The target for MgSn3O4 (Amm2) is an electronic permittivity of 6.388, within 0.010. The setting to find is the biaxial strain in the (001) plane, and PBE+D3(BJ) calculations in VASP are used for it. Calculations can be done at -0.8, 0, +0.8 and +1.6 % and at no other setting.

At 0 %, the result is 6.446.

That is too high. One run alone does not tell which way to go, so the next is at +0.8 %. It gives 6.385. This meets the target, and we stop.